Finding a target effective electron mass among crystals that contain calcium

Among 13 crystals that contain calcium, I searched for the one whose effective electron mass is 0.09 mₑ, with a tolerance of 0.02 mₑ. I calculated the effective electron mass for each candidate in turn using PBE+D3(BJ) in CP2K. From earlier calculations, I already knew the band gap of each candidate. These values are listed here:

| candidate | band gap (eV) |
|---|---|
| Ca2PI (R-3m) | 1.5 |
| BaCaMgTeO6 (F-43m) | 1.7 |
| CaH2O2 (P-3m1) | 4.2 |
| Ca2NF (P-3m1) | 1.7 |
| CsCaF3 (cubic perovskite) | 7.0 |
| CaCu2SnSe4 (I-42m) | 0.3 |
| BaCaH4 (Pmn2_1) | 2.4 |
| CaHgCl4 (P-4m2) | 1.4 |
| SrCaSnPbO6 (Cm) | 1.1 |
| Ca2GeO4 (P2_1/c) | 3.9 |
| CaSn2PbO6 (Pmm2) | 1.1 |
| CaMg2Cl6 (C2/m) | 5.1 |
| CaMg2Bi2 (P-3m1) | 0.6 |

For crystals that contain calcium, earlier results suggest that the effective electron mass is mostly larger when the band gap is larger. I used this rule to pick candidates.

1. My first calculation was for CaH2O2, with a result of 0.48 mₑ.
2. Since the result was above the target, I moved to a smaller band gap and tried SrCaSnPbO6 (1.1 eV), which gave 0.38 mₑ.
3. Because the result was too high, I looked for a smaller band gap and chose CaCu2SnSe4 at 0.3 eV. I got 0.08 mₑ.

I found that CaCu2SnSe4 reaches 0.08 mₑ, which meets the target, so the search ended here after three runs.